The question is at which biaxial strain in the (0001) plane the density of SrPtSb (P-6m2) reaches 8.54 g/cm³, within 0.01 g/cm³. Calculations with PBEsol in the unnamed code answer it. The available runs are limited to -0.75, 0, +0.75 and +1.5 %.

The first setting is 0 %. It gives 8.58 g/cm³.

So far the value is too high. It is known that stretching a crystal usually lowers its density. The search therefore moves to +0.75 %, which gives 8.54 g/cm³.

This lies close enough to the target of 8.54 g/cm³. The search stops after two runs.